The task is to find, among 13 crystals of space group C2/m that contain nitrogen, one whose maximum zone-centre phonon frequency without LO shift is 562.82 cm⁻¹ to within 4.00 cm⁻¹. Each candidate is calculated separately with MACE-MPA-0 in MACE 0.3.16.

Below, each candidate is listed with its mean atomic mass, which is known beforehand.

```
candidate,mean atomic mass (u)
TaNb4N5,62.3
Y3Sc2InN6,46.3
Ti3AlN4,28.3
Nb2Mo4N3,68.0
Zr4VCr2N7,44.1
TiTa2Nb2N5,66.6
Zr4HfN5,61.3
Hf6CN5,96.1
YIn4N5,61.8
Nb2V4N3,48.0
HfMo3N4,65.3
Hf5NbN6,89.1
Zr3Hf2N5,70.1
```

Earlier results for crystals of space group C2/m that contain nitrogen show that those with a higher mean atomic mass mostly have a lower maximum zone-centre phonon frequency without LO shift. This guides the choice.

For the first candidate, HfMo3N4, the calculation gives 577.43 cm⁻¹. The result is above the target. We therefore turn to a crystal with a higher mean atomic mass, namely Zr3Hf2N5 (70.1 u), and obtain 481.33 cm⁻¹. The linear estimate from the last two results is a mean atomic mass of about 66.0 u. Of the crystals left, TiTa2Nb2N5, at 66.6 u, is nearest, and it gives 558.85 cm⁻¹. Its value matches the target of 562.82 cm⁻¹ within the tolerance, and the search stops after three runs.